Calculations with MACE-MPA-0 (MACE) were used to establish which biaxial strain in the (100) plane brings the density of Mg2ZnO3 (I4/mmm) to 4.488 g/cm³, with a tolerance of 0.006 g/cm³. Only the settings -1, -0.5, 0, +0.5 and +1 % were accessible in the calculations.

At 0 %, the initial value is 4.553 g/cm³. The value obtained so far is too high. Since stretching a crystal usually lowers its density, the next run uses +0.5 %, which gives 4.521 g/cm³. A linear estimate from the last two points puts the target near +1.02 %, so the next run is at +1 %, the closest available setting. It yields 4.489 g/cm³. Since this is within the tolerance, no further runs are needed, and the search is complete after three runs.